Finding the biaxial strain in the (001) plane for a target in-plane stress in IrO2 (rutile)

We look for the biaxial strain in the (001) plane at which IrO2 (rutile) has an in-plane stress of -5.27 GPa. A deviation of up to 0.80 GPa is accepted. The calculations use vdW-DF-C09 in SIESTA 5.4.2. Calculations are available only at -1.5, -0.75, +0.75 and +1.5 %.

The search starts at +0.75 %. The result is 3.45 GPa. The current value is too high. From physics, more stretching needs more tensile stress. The search therefore moves to -0.75 %. This run gives -3.81 GPa. The last step helped but did not go far enough. The next run, at -1.5 %, goes further. It gives -7.73 GPa. Between -1.5 % and -0.75 % the result passes the target of -5.27 GPa. Neither of these neighbouring settings lands within the tolerance. There is no further setting between them. The closest is -0.75 %, giving -3.81 GPa. Linear interpolation places the target at about -1.03 %.